CuBiSCl2 (Cmcm): finding the right strain along [100] under uniaxial stress for a target transverse strain

Goal for CuBiSCl2 (Cmcm): find the strain along [100] under uniaxial stress at which its transverse strain reaches −0.360 %, within 0.080 %. We calculate this with LDA in CP2K 2026.2. The available settings are limited to -2, -1, +1 and +2 %, and the answer must be sought among these.

At +2 % the first run comes out at −0.763 %. +1 % is the next setting to try, since the current value is too low and a crystal that is stretched in one direction usually shrinks across it. It comes out at −0.383 %. Good enough. At +1 % the result is −0.383 %, so we stop here after two runs.